### Picking a crystal by net spin moment per atom from among crystals that contain carbon

Which of these 12 crystals that contain carbon has a net spin moment per atom of 1.245 μB? We accept anything within 0.100 μB and check candidates one by one with PBE+U calculations in VASP.

The table below lists the volume per atom for each candidate, taken from earlier calculations.

| candidate | structure | volume per atom (Å³) |
|---|---|---|
| Eu3WC7 | Cmcm | 15.42 |
| EuCo12C6 | R-3m | 9.69 |
| Eu4BC4 | Pbam | 21.51 |
| MnCO3 | R-3c | 10.74 |
| Eu3Ni7BC | P6_3/mmc | 14.14 |
| EuWC2 | Pnma | 14.72 |
| Eu3MoC7 | Cmcm | 15.33 |
| Eu2Ga2Fe15C3 | R-3m | 12.69 |
| Gd3Ru8C6 | Fmmm | 13.07 |
| Eu3CrC3 | P6_3/m | 20.42 |
| GdWBC | Pnma | 14.51 |
| EuRhBC | P4_1 | 15.80 |

Among crystals that contain carbon, earlier results show that a larger volume per atom mostly comes with a larger net spin moment per atom. This guides which candidate we try next.

We begin with Eu4BC4. The calculation gives 3.299 μB.

The result exceeds the target. The next choice, EuWC2, has a smaller volume per atom of 14.72 Å³ and gives 1.736 μB.

If we draw a straight line through the last two points, the target sits near a volume per atom of 12.59 Å³. The nearest remaining candidate is Eu2Ga2Fe15C3, at 12.69 Å³, which gives 0.740 μB.

Linearly, the last two results point to a volume per atom near 13.72 Å³. The closest candidate still open is Eu3Ni7BC at 14.14 Å³, which gives 1.758 μB.

A straight line through the last two results puts the target at a volume per atom of about 13.41 Å³. Of the crystals left, Gd3Ru8C6 comes closest with 13.07 Å³, and it gives 1.253 μB.

So this crystal is the one we wanted, and we are done.